Using LAMMPS 22 Jul 2025 with Stillinger-Weber, we search for the biaxial strain in the (110) plane giving ZnS (zinc blende) an in-plane stress of 2.0 GPa, within 0.2 GPa. Only the settings -2, -1, +1 and +2 % are available for runs.

A first run at −2 % returns −2.5 GPa.

So far the result is too low. Given that more stretching needs more tensile stress, −1 % is the natural next step, and it gives −1.1 GPa.

From a straight line through the two latest results, the target should lie near +1.2 %. The closest setting, +1 %, gives 0.9 GPa.

Drawing a straight line through the last two points puts the target near +2.1 %. We run the closest available setting, +2 %, and get 1.9 GPa.

This lies within the tolerance of the target, so the search ends after four runs.